The aim here is to find the share of Te replaced by P at which LaTe (rock salt) attains a transverse speed of sound of 2.5 km/s, to within 0.1 km/s. The transverse speed of sound is computed with PBEsol in VASP. It should be kept in mind that the calculations were restricted to 25, 50, 75 and 100 %.

A first calculation at 75 % gives a value of 2.7 km/s.

The value lies above the target. Since one run alone cannot show the direction, we try 50 % next and obtain 2.5 km/s. With the result now inside the tolerance, the search ends. It required two runs in all.